Question: which of 12 crystals of space group Pmmm reaches a density of states near the Fermi level of 1.697 states/eV per atom, within 0.050 states/eV per atom? I compute candidates one by one using LDA in SIESTA. All calculations start from structures relaxed with PBE. The mean atomic mass is already known for each candidate, as listed below.

| candidate | mean atomic mass (u) |
|---|---|
| MnNi2Pt | 91.9 |
| CoAgPdPt | 117.1 |
| Zr3TiN4 | 47.2 |
| CoCuPt2 | 128.2 |
| Hf4P3C | 102.4 |
| Hf4CO3 | 96.7 |
| Ni2AuIr | 126.6 |
| CoPdPtRu | 115.4 |
| Fe3Ni3Si2 | 50.0 |
| Al2Ni3Pt3 | 101.9 |
| CoNiPdPt | 104.8 |
| CoNiPt2 | 126.9 |

Among crystals of space group Pmmm, a higher mean atomic mass has mostly gone with a higher density of states near the Fermi level in earlier results. This guides which candidate I try next. Starting with CoNiPdPt, I obtain 1.554 states/eV per atom. That is too low, so I turn to a crystal with a higher mean atomic mass: CoPdPtRu, at 115.4 u. It gives 1.678 states/eV per atom. The result is close enough to 1.697 states/eV per atom. I take this crystal as the answer.